At which strain along [100] under uniaxial stress does the band gap of ZnSnAsP (I2_12_12_1) reach 1.00 eV, within 0.01 eV? Calculations with evGW@r2SCAN in VASP answer the question. All structures used here had previously been relaxed with HSE06. Calculations are available only at 0, +1.2, +2.4 and +3.6 %.

At 0 %, the first calculation gives 1.18 eV. The search began at the end of the range of settings, where the result came out too high. This leaves settings on one side only. With +2.4 % the calculation gives 1.07 eV.

A linear estimate from the two latest runs gives about +3.9 %. Running at +3.6 %, the closest available setting, yields 1.00 eV. This meets the target of 1.00 eV within the tolerance, which ends the search.